Goal: find, among 13 crystals that contain copper, a crystal with a Debye temperature of 280.23 K, within 8.00 K. We run PET-OMat-S in UPET on one candidate at a time. From earlier calculations we already know the volume per atom for every candidate. The table lists them.

```
candidate,structure,volume per atom (Å³)
CuAuSn2,P-31m,21.754
Al6Cu3PtRu2,P4/mmm,13.644
ZnCuTeS,R3m,22.548
CeYZn2Cu2P4,Pm,18.221
AlNiCu2,Cmmm,12.128
CuAgAs2Te2,Pmn2_1,27.490
NaGa2CuTe4,I-42m,31.580
CuAgAu2Sn2,Cmcm,19.900
CuAgSn,half-Heusler,19.769
HfCuSn,P6_3/mmc,18.491
Al3Cu,P4/mmm,14.871
AlGaCu,half-Heusler,16.109
CuCl,zinc blende,19.720
```

In crystals that contain copper, the trend from earlier results is that the Debye temperature is mostly lower where the volume per atom is larger. We'll let that guide the choice.

First up is AlGaCu: 316.28 K. Since the result is above the target, we pick CeYZn2Cu2P4 with its larger volume per atom of 18.221 Å³. That gives 336.89 K. So CeYZn2Cu2P4 took us further from the target, even though volume per atom said otherwise. Volume per atom is only a rough guide, and the search continues. Since the result is above the target, we pick CuAuSn2 with its larger volume per atom of 21.754 Å³. That gives 225.89 K. The linear estimate from the last two results says volume per atom should be about 20.024 Å³. We take CuAgAu2Sn2, with 19.900 Å³, the closest left, and get 165.77 K. So CuAgAu2Sn2 took us further from the target, even though volume per atom said otherwise. Volume per atom is only a rough guide, and the search continues. Since the result is below the target, we pick HfCuSn with its smaller volume per atom of 18.491 Å³. That gives 276.92 K. So the search stops here: this crystal is the one, found after five runs.